Target maximum zone-centre phonon frequency without LO shift in crystals of space group P-3m1

Goal: find one of 14 crystals of space group P-3m1 with a maximum zone-centre phonon frequency without LO shift of 588.91 cm⁻¹, within 20.00 cm⁻¹. Candidates are calculated one by one with LDA in SIESTA.

Below is the volume per atom for each candidate. These values come from earlier calculations.

```
candidate	volume per atom (Å³)
GaCu2BiO4	13.397
In3Cu2	18.406
Al2SeS2	21.354
Mg3As2	20.721
ZrMoN2	10.731
In3Ir2	18.840
Al6Ni2Ru	15.114
In3Rh2	18.551
Pb3SeS2	26.318
Pb2Bi2Se5	27.703
TiMoN2	9.463
NbVN2	9.425
Li2MgO2	8.191
HfMoN2	10.489
```

For crystals of space group P-3m1, earlier results link the two properties. Those with a larger volume per atom mostly have a lower maximum zone-centre phonon frequency without LO shift. The next candidate is chosen on this basis. The search begins with Pb2Bi2Se5, which gives 176.85 cm⁻¹. This is too low. So a crystal with a smaller volume per atom is next: Al6Ni2Ru, with 15.114 Å³. It gives 327.93 cm⁻¹. The result is below the target. Next is Li2MgO2, whose volume per atom is smaller, at 8.191 Å³. It gives 628.73 cm⁻¹. Linear estimate: a volume per atom of about 9.107 Å³. Nearest remaining candidate: NbVN2 (9.425 Å³). Result: 623.30 cm⁻¹. This is too high. So a crystal with a larger volume per atom is next: HfMoN2, with 10.489 Å³. It gives 600.16 cm⁻¹. The search is complete. This is the crystal it was looking for.